### TeBr2 (rutile): determination of the pressure that yields a specified band gap

For TeBr2 (rutile), the pressure was sought at which the band gap equals 0.971 eV to within 0.020 eV, using GPAW with r2SCAN+D3(BJ). Runs can be carried out at 0, 1, 2 and 4 GPa and at no other settings.

The first run, at 0 GPa, gave 1.007 eV.

A value that was too high was obtained with the first run, which used an extreme setting. Settings on one side only are left to be tried. 1 GPa was run next and yielded 0.958 eV. This is within the tolerance of the target, and the search was ended after two runs.